For WO3 (P6/mmm), the aim is to locate the strain along [11-20] under uniaxial stress at which the mean nearest-neighbour distance equals 1.905 Å within 0.001 Å. The runs below were done with PET-MAD-S 1.6 in UPET 0.3.1. For this question the available runs cover -2.4, -1.2, 0, +1.2 and +2.4 % only.

Starting at 0 %, the calculation gives 1.899 Å. The value so far is too low, and since stretching a crystal usually moves its atoms apart, the next setting to try is +2.4 %, which gives 1.905 Å. The value is close enough to the target of 1.905 Å, which ends the search after two runs.